# Search over pressure for a target band gap in CdSe (wurtzite)

For CdSe (wurtzite), the pressure was sought at which the band gap equals 1.61 eV to within 0.01 eV, using GPAW with HSE06@PBE. The crystal structures used here had previously been relaxed with PBEsol. Only the settings 0, 1, 2 and 4 GPa can be used for the runs.

The first setting tested was 0 GPa, giving 1.43 eV. A value that was too low was obtained with the first run, which used an extreme setting. Settings on one side only are left to be tried. 2 GPa was run next and yielded 1.52 eV. A linear estimate from the last two results places the target near 4.0 GPa. The closest available setting is 4 GPa, which gave 1.60 eV. The required value of 1.61 eV is reproduced within the tolerance. No further settings were tried.